### A search among crystals that contain tin for a chosen formation energy

We search 13 crystals that contain tin for a crystal whose formation energy is -0.81 eV/atom to within 0.05 eV/atom. Each candidate is calculated separately with PBE+D3(BJ), using VASP.

For each candidate, the volume per atom is available from earlier calculations:

```
candidate            volume per atom (Å³)
SrHg2SnO5 (P3m1)                   14.148
NbSn3S8 (P-6m2)                    20.898
TaMo2SnSe8 (P-6m2)                 21.396
SnPI (P3m1)                        27.951
Sn2CO2 (I-4m2)                     14.564
NbSnTe4 (P3m1)                     28.215
SnO (P4/nmm)                       17.476
Hf2Sn2Se5S3 (Pm)                   24.212
Hf3Sn2Te4Se6 (P3m1)                27.005
SnAs2P2I2 (R3m)                    24.643
Hf2TiSnS8 (Cm)                     21.110
VSn2Se6 (P-3m1)                    23.397
ZrHfSn2Se2S6 (P3m1)                22.968
```

For crystals that contain tin, earlier results suggest that the formation energy is mostly higher where the volume per atom is larger. We use this as a guide.

First, Hf2TiSnS8 is calculated, with a result of -1.29 eV/atom.

The value is too low. Hf3Sn2Te4Se6, whose volume per atom is larger at 27.005 Å³, comes next and gives -0.78 eV/atom.

That is within the tolerance, so the search ends with this crystal.